## A search over the biaxial strain in its plane for a target maximum zone-centre phonon frequency without LO shift of WMoS4 (single layer)

Calculations with PET-OMAD-S in UPET are used to find a biaxial strain in its plane for WMoS4 (single layer). At that setting, the maximum zone-centre phonon frequency without LO shift should equal 450.07 cm⁻¹ within 0.60 cm⁻¹. The choice of setting is limited. A run can be made at -1, 0, +1 and +2 % only.

The first setting is +1 %. It gives 446.07 cm⁻¹. The value is too low, but one run gives no direction. A further run at +2 % is needed. It yields 441.20 cm⁻¹. A straight line through the last two runs reaches the target at about +0.2 %. The nearest available setting is 0 %. It gives 449.91 cm⁻¹. The target of 450.07 cm⁻¹ is thus met. The search required three runs.